The task is to find, among 11 crystals that contain zinc, a crystal with an effective electron mass of 0.480 mₑ, within 0.010 mₑ. The effective electron mass is computed for one candidate after another, using r2SCAN in VASP 6.6.1. The table lists the band gap of each candidate. These values come from earlier calculations.

```
candidate            structure  band gap (eV)
ZnSiN2                  Pna2_1           3.90
HfZnO3                     R3c           4.25
ZnAg2GeTe4                 I-4           0.38
Zn5HgTe3S3                P3m1           0.47
MgZn3O4                  I-42m           1.84
Zn4Te3Se                 P-4m2           1.61
Zn2Cd2TeSe2S                P2           1.10
Zn3Cd2HgS6                P3m1           1.26
ZnAgPO4                    I-4           2.13
ZnSiO3                      Cm           1.35
LiZnF3        cubic perovskite           3.83
```

Among crystals that contain zinc, a larger band gap mostly goes with a larger effective electron mass. This is known from earlier results. It helps us choose the next candidate.

The search begins with ZnSiO3, which gives 0.348 mₑ.

The last result lies below the target. We pick ZnAgPO4, since its band gap of 2.13 eV is larger. Its result is 0.446 mₑ.

This is too low. So we choose a crystal with a larger band gap: LiZnF3, with 3.83 eV. It gives 0.530 mₑ.

The results so far, together with the rule that guided the search, place the wanted crystal at a band gap between 2.13 eV and 3.83 eV. None of the untried candidates has a band gap in that range. The closest result was that of ZnAgPO4, at 0.446 mₑ. The search therefore ends here without a match.